MS2 calculations in GPAW are used to find the pressure that gives Rh (fcc) a density of states near the Fermi level of 1.154 states/eV per atom. A result within 0.004 states/eV per atom counts as a match. The choice of setting is limited to 0, 5, 10 and 15 GPa.

Starting at 0 GPa gives a value of 1.185 states/eV per atom.

The search began at the end of the range. That first value was too high. So the remaining settings all lie on one side. Next comes 5 GPa, which gives 1.156 states/eV per atom.

This lies close enough to the target of 1.154 states/eV per atom. The search stops after two runs.